Calculations with MACE-MPA-0 in MACE were used to locate the biaxial strain in the (0001) plane at which the volume per atom of Ta5Al2C3 (R-3m) came to 13.785 Å³, within 0.030 Å³. Only the settings -2, -1, 0, +1 and +2 % were available for the calculations.

At -2 %, the initial run resulted in 13.332 Å³. It is known that stretching a crystal usually gives it more volume. As the current value was too low, -1 % was tried next and yielded 13.482 Å³.

A linear estimate based on the last two runs gave about +1.0 %, and the next calculation was made at the nearest setting, +1 %. It gave 13.803 Å³. With this value within the tolerance, the search ended.

Each run reported above appears in the table below, listed in the order in which it was made.

```
strain (%)	volume per atom (Å³)
-2	13.332
-1	13.482
1	13.803
```